Our question concerns AlGaO3 (Cm): what share of O replaced by P brings its distance to the site's neighbours to 2.0983 Å, give or take 0.0100 Å? To find out, we run MACE-MPA-0+D3(BJ) calculations in MACE 0.3.16. You are limited to the settings 0, 5.56, 8.33 and 16.67 %, and no runs can be made at values in between.

As a starting point we take 16.67 %, and the result is 2.3649 Å.

Since the first run already sat at an end of the range and came out too high, the search can only move the other way. 5.56 % gives 2.0968 Å. Since the value now falls within the tolerance, no further runs are needed, and the search finishes after two runs.